How to tune the band gap of ZnS (wurtzite) through the shear strain between [1-100] and [11-20]

We look for the shear strain between [1-100] and [11-20] at which ZnS (wurtzite) has a band gap of 1.958 eV. A result within 0.004 eV of this counts as a match. All runs use PBEsol+D3(BJ) in GPAW 26.7.0. The crystal structures used here were relaxed beforehand with a different method, HSE06. Only the following settings are open to us for calculations: 0, +1.2, +2.4 and +3.6 %. Any answer must come from one of these.

Our first calculation is at 0 %, and the result is 1.980 eV.

With +2.4 %, the next run gives 1.927 eV. We chose this setting because the first run, made at one end of the range, gave a value that was too high, which leaves only the settings on one side.

A linear estimate from the last two runs puts the target at about +1.0 %. The nearest setting we can use is +1.2 %, which gives 1.955 eV.

Because this is within the tolerance, the search is finished after three runs.

For reference, here are all the runs from this example, listed in the order they were made.

```json
[
  {"strain (%)": 0, "band gap (eV)": 1.980},
  {"strain (%)": 2.4, "band gap (eV)": 1.927},
  {"strain (%)": 1.2, "band gap (eV)": 1.955}
]
```